The band gap of Zn2TeSe (P3m1) is to be brought to 1.137 eV, within 0.007 eV, by adjusting the strain along [0001] under uniaxial stress. All runs use HSE06@PBE in GPAW. Prior to these calculations, all structures were relaxed using PBE. Results can be obtained at 0, +1, +2 and +3 %. Intermediate or additional settings are not available.

The first run, at 0 %, gives 1.230 eV. An extreme setting was used for the first run, and the resulting value exceeded the target. The remaining settings all lie on one side of it. Of these, +2 % came next and gave 1.139 eV. The value is sufficiently close to the target of 1.137 eV, and the search is complete after two runs.